The question was at which share of Cd replaced by Hg the volume per atom of CdAs2 (I4_122) would reach 25.591 Å³, within 0.030 Å³, and we answered it with r2SCAN calculations in VASP. Only the settings 0, 25, 50, 75 and 100 % are admissible for the calculations.

At 75 %, the starting point, the calculation gave 25.936 Å³. The value was above the target, but a single point did not show the direction, so we tried 100 % next and got 26.115 Å³.

The linear estimate from the last two runs put the target at about 27 %, so we went to 25 %, the nearest available setting. That gave 25.587 Å³. So we had hit the target within the tolerance and stopped.